The target is a basal-plane Drude plasma energy of 2.34 eV, within 0.10 eV. There are 10 crystals that contain lithium to choose from. Candidates are calculated one by one, using PBEsol in the unnamed plane-wave code. Each candidate's volume per atom comes from an earlier calculation. The table gathers these values.

```
candidate          volume per atom (Å³)
LiCu2 (P6/mmm)                    12.17
LiAgGe (P6_3/mmc)                 16.35
LiAlSi (P4/nmm)                   17.44
LiCu2P2 (I4/mmm)                  13.90
Li3Al2 (R-3m)                     15.88
Na2Li (I4/mcm)                    31.74
LiTiTe2 (P-3m1)                   22.29
LiAuGe (P6_3/mmc)                 16.27
LiZnSb (P4/nmm)                   20.10
BaLi5 (P6/mmm)                    28.10
```

Earlier results for crystals that contain lithium show a trend. Those with a larger volume per atom mostly have a lower basal-plane Drude plasma energy. This guides the choice. The first calculation is for LiCu2P2. It gives a basal-plane Drude plasma energy of 4.81 eV. Too high. The next candidate needs a larger volume per atom. That is LiZnSb, at 20.10 Å³. Its result is 1.88 eV. Use a straight line through the two latest results. It suggests a volume per atom of about 19.13 Å³. The nearest candidate left is LiAlSi, at 17.44 Å³. It gives 2.73 eV. Consider where the search now stands. Judging by the results and the search rule, the wanted volume per atom lies between 17.44 Å³ and 20.10 Å³. Every candidate still untried falls outside this interval. The best result so far is that of LiAlSi. It reached 2.73 eV. The search therefore closes without a match.